# Share of S replaced by Te as a handle on the density of Cu2SeS (P3m1)

In this exercise, the share of S replaced by Te is varied until the density of Cu2SeS (P3m1) lies within 0.04 g/cm³ of 6.07 g/cm³. The density is calculated with PBE+D3(BJ) in CP2K 2026.2. The settings that can be run are 0, 33.3, 66.7 and 100 %, and nothing in between.

The first run, at 0 %, gives 5.54 g/cm³.

Since the starting setting was an extreme one and its result came out too low, the search can only move in one direction. Trying 33.3 % gives 5.83 g/cm³.

A straight line through the last two runs reaches the target at about 61 %. The nearest available setting is 66.7 %, which gives 6.09 g/cm³.

With this, the result is within the tolerance and we stop after three runs.